### Screening crystals of space group P-3m1 by formation energy

The question was which of 11 crystals of space group P-3m1 reaches a formation energy of −0.7821 eV/atom within 0.0700 eV/atom, and we answered it by calculating one candidate at a time with PET-MAD-S 1.6 in UPET. The mean nearest-neighbour distance of every candidate is available from earlier calculations and is collected here.

| candidate | mean nearest-neighbour distance (Å) |
|---|---|
| In2AuCl3 | 2.9807 |
| Nb4Al2CN | 2.3472 |
| Li2CuAgF4 | 2.0951 |
| CaAl2Si2 | 2.6147 |
| CdAg2Au | 2.9191 |
| CdSn2Te3 | 3.1218 |
| AlCu2Pt | 2.5841 |
| Pb3Te2S | 3.1418 |
| Mg3As2 | 2.6646 |
| HfTiN2 | 2.1880 |
| TaMoN2 | 2.2027 |

For crystals of space group P-3m1, earlier results show a higher formation energy mostly where the mean nearest-neighbour distance is larger, so this trend guides the search.

Starting with Nb4Al2CN, we obtain −0.7025 eV/atom. The result exceeds the target, so the next choice was TaMoN2, with its smaller mean nearest-neighbour distance of 2.2027 Å. It gives −0.8013 eV/atom. The search ends with TaMoN2, whose value of −0.8013 eV/atom meets the target after two runs.